Sought here is the pressure that gives CF4 (C2/c) an energy of the first bright exciton of 9.84 eV within 0.01 eV. The values come from HSE06+BSE in VASP. All crystal structures had been relaxed with HSE06+D3 before these calculations. Sampling is restricted to 0, 0.5, 1 and 1.5 GPa, with nothing in between.

Starting at 0 GPa yields 9.57 eV. Starting from an extreme setting gave a value that was too low. That leaves settings on one side only, and 0.5 GPa comes next, with a result of 9.70 eV. A straight line through the last two runs reaches the target at about 1.04 GPa. The nearest available setting, 1 GPa, gives 9.76 eV. From the last two results, a straight line suggests roughly 1.67 GPa. The nearest choice is 1.5 GPa, which gives 9.84 eV. The target of 9.84 eV is met within the tolerance, and the search is complete after four runs.